**Which of the films with (100) faces has the wanted electron affinity**

The task was to find a crystal with an electron affinity of 1.9 eV, within 0.1 eV, among 11 films with (100) faces. Calculations used PBEsol in VASP, one crystal after another. We started from earlier results. The table gives the band gap for each candidate.

```
candidate           crystal structure    film  band gap (eV)
Ga3AsP2(100)                    I-4m2   7.8 Å            1.0
Zn4CdSe4S(100)                   Imm2   6.0 Å            1.9
Ga2In3P5(100)                   I-4m2   4.0 Å            1.3
GaB2N3(100)                      Imm2   6.8 Å            2.0
Cd5SeS4(100)                     Imm2   6.2 Å            1.7
RbLiSe(100)                    P4/nmm  11.4 Å            2.1
CsPbBr3(100)                   I4/mcm  16.2 Å            2.1
Li3SbO4(100)                   I4/mmm  10.4 Å            1.7
ZnCdHgTe3(100)                   Imm2   9.0 Å            1.1
In2CuAgTe2Se2(100)                 C2  15.2 Å            0.7
Ag3PS4(100)                    Pmn2_1  11.3 Å            1.8
```

For films with (100) faces, earlier data linked band gap and electron affinity. A larger band gap mostly came with a smaller electron affinity. That guided which candidate we tried.

1. A first calculation on Li3SbO4(100) gave an electron affinity of 4.1 eV.
2. Too high. The next candidate needed a larger band gap. RbLiSe(100) had 2.1 eV and gave 1.9 eV.

This crystal met the target of 1.9 eV. The search ended.